At which shear strain between [001] and [010] does the mean nearest-neighbour distance of ZrW2Mo (P2/m) come to 2.752 Å, within 0.001 Å? This was answered with PW91 calculations in VASP. Runs were possible only at 0, +1.5, +3 and +4.5 %.

Run 1 was made at 0 % and gave 2.761 Å.

Since the opening run sat at the edge of the available settings and came out too high, only one direction was left to search. +3 % followed and returned 2.753 Å.

The result fell inside the tolerance, so no further runs were made. The search took two runs.